For 10 crystals of space group Fm-3m, the aim is to find one with a formation energy of −0.942 eV/atom (tolerance 0.100 eV/atom). The formation energy was obtained one candidate at a time, using r2SCAN in VASP.

The known values of mean atomic mass for all candidates are given in the following table.

| candidate | mean atomic mass (u) |
|---|---|
| RbTlCl3 | 79.2 |
| Nb3W | 115.6 |
| HgPb2TeO6 | 83.9 |
| Rb2PtI6 | 125.3 |
| TaFe3 | 87.1 |
| KBaTa2O6 | 63.4 |
| In3Au | 135.4 |
| BaSrTi2O6 | 41.7 |
| NaHf2BiO6 | 68.5 |
| La2ScAlO6 | 44.6 |

For crystals of space group Fm-3m, earlier results show that a higher mean atomic mass mostly goes with a higher formation energy. This was used to guide the choice. The search begins with Nb3W. Its formation energy comes out as −0.004 eV/atom. This is too high, so a crystal with a lower mean atomic mass is taken next: TaFe3, with a mean atomic mass of 87.1 u. It gives −0.013 eV/atom. The value is too high. A candidate with a lower mean atomic mass, NaHf2BiO6 at 68.5 u, was calculated next and yields −2.779 eV/atom. The linear estimate based on the last two points gives a mean atomic mass of about 80.9 u. Among the candidates not yet calculated, RbTlCl3 is closest at 79.2 u. It gives −1.483 eV/atom. A linear estimate from the last two results places the target near a mean atomic mass of 83.7 u. The closest remaining candidate is HgPb2TeO6, at 83.9 u, which gives −1.002 eV/atom. The result lies within tolerance, so this is the crystal being searched for.